## Search over biaxial strain in the (0001) plane for a target minimum optical phonon frequency of Rh3Si2 (P-3m1)

The target was a minimum optical phonon frequency of 165 cm⁻¹ for Rh3Si2 (P-3m1), with a tolerance of 1 cm⁻¹, and the setting to find was the biaxial strain in the (0001) plane. All runs used r2SCAN in the unnamed code. The calculations could only be run at -2, -1, 0, +1 and +2 %.

I started at 0 %, which gave 176 cm⁻¹. The value was above the target, but a single run gave no direction, so I tried −1 % as well. That gave 181 cm⁻¹. A straight line through the last two runs reached the target at about +2.2 %. The nearest available setting was +2 %, which gave 164 cm⁻¹. That was within the tolerance of the target, so the search stopped there.